Here the target is an in-plane stress of 1.44 GPa for AlGa2In2P5 (Cm), within 0.30 GPa, and the quantity we vary is the biaxial strain in the (010) plane. Calculations are done with GFN1-xTB in tblite 0.8.0. Keep in mind that calculations are available only at -2, -1, +1 and +2 %, so the answer has to be one of these settings.

The calculation at +2 % comes out at 2.60 GPa.

So far the result is too high. Recall that more stretching needs more tensile stress. Following that, we try −1 % next and obtain −1.38 GPa.

From the last two runs, a linear estimate gives roughly +1.1 %. The closest available choice is +1 %, where we find 1.32 GPa.

The answer is +1 %: the result there, 1.32 GPa, meets the target. In total, three runs were needed.